Screening crystals that contain titanium for a target formation energy

13 crystals that contain titanium are candidates. Goal: formation energy -0.745 eV/atom within 0.070 eV/atom. The formation energy of each is computed in turn with PBEsol in VASP 6.6.1.

The table below lists the mean nearest-neighbour distance of every candidate, taken from earlier calculations.

\begin{tabular}{lrr}
\hline
candidate & structure & mean nearest-neighbour distance (Å) \\
\hline
Ti2SeS & Pmc2\_1 & 2.45 \\
TiSO & Cmmm & 2.10 \\
TiMoSi2 & Pmn2\_1 & 2.50 \\
ZrHf2TiO8 & R3m & 2.12 \\
Ti5NbN6 & P-3m1 & 2.11 \\
TiMo & CsCl type & 2.71 \\
Zr2TiN3 & P-3m1 & 2.21 \\
TiSe2 & Pca2\_1 & 2.49 \\
Ti4ZnAu & C2/m & 2.75 \\
Ti4Pt4Sn3Pb & P-43m & 2.66 \\
TiSn2O6 & C2 & 1.92 \\
ZrTiGe2O6 & Fm-3m & 2.11 \\
ZrHf2TiN4 & I-4m2 & 2.21 \\
\hline
\end{tabular}

Earlier results for crystals that contain titanium show that those with a larger mean nearest-neighbour distance mostly have a higher formation energy. This guides the choice of candidates. The search begins with Ti5NbN6, which gives -1.834 eV/atom. The value is too low. Ti2SeS, with a larger mean nearest-neighbour distance of 2.45 Å, comes next and gives -1.354 eV/atom. Below target. Ti4Pt4Sn3Pb, whose mean nearest-neighbour distance is larger at 2.66 Å, gives -0.773 eV/atom. This is the crystal that was sought. The search ends.